**ZrWC2 (P-6m2): finding the right biaxial strain in the (0001) plane for a target mean nearest-neighbour distance**

What biaxial strain in the (0001) plane puts the mean nearest-neighbour distance of ZrWC2 (P-6m2) at 2.222 Å? Within 0.002 Å is good enough. We try settings one by one with PBEsol in ABINIT 10.8.3. The choices are -1.2, 0, +1.2 and +2.4 %. Those are the only settings we can run.

The first run is at +2.4 %, and it gives 2.258 Å. Right now we are too high. Here is the physics: stretching a crystal usually moves its atoms apart. That points to 0 %. The result is 2.233 Å. The straight line through the last two results reaches the target near -1.1 %. So next is -1.2 %, the closest we have. That gives 2.221 Å. That is close enough to 2.222 Å. The search is done after three runs.